The search covers 12 crystals that contain tellurium, of which one with a mean nearest-neighbour distance of 2.02 Å, to within 0.03 Å, is required. Each candidate is calculated individually with PET-OMat-S+D3(BJ) in UPET.

The following table lists the candidates together with their known mean atomic mass.

| candidate | structure | mean atomic mass (u) |
|---|---|---|
| Hg3Te2Se | I-4m2 | 155.99 |
| WMoTe2Se2 | P3m1 | 115.49 |
| Cd8Te7Se | Pmm2 | 116.97 |
| ZnCd3Te2Se2 | P3m1 | 101.97 |
| BiSbTeSeS | Cm | 113.87 |
| Mg3ZnTeSe3 | P1 | 62.85 |
| TeSe | P3_221 | 103.29 |
| LiBiTeO6 | Imma | 48.83 |
| Cd3Te2S | P31m | 104.08 |
| CdMoTeO6 | P-42_1m | 47.99 |
| Cs2TiAg2Te4 | P4_2/mcm | 115.54 |
| Cd2HgTe2S | Imm2 | 118.78 |

The choice is guided by a trend in earlier results for crystals that contain tellurium: those with a higher mean atomic mass mostly show a larger mean nearest-neighbour distance.

The first candidate is BiSbTeSeS, for which the mean nearest-neighbour distance comes out as 2.81 Å. Since the value exceeds the target, the next candidate should have a lower mean atomic mass. The choice falls on CdMoTeO6 (47.99 u), which gives 1.87 Å. A straight line through the preceding two results meets the target at a mean atomic mass of approximately 58.50 u. The candidate closest to this is Mg3ZnTeSe3, with 62.85 u, and it yields 2.53 Å. A straight line through the last two results places the target at a mean atomic mass of about 51.37 u. Of the remaining candidates, LiBiTeO6 comes closest, with 48.83 u, and gives 2.03 Å. After four runs, LiBiTeO6 is found to meet the target, with 2.03 Å.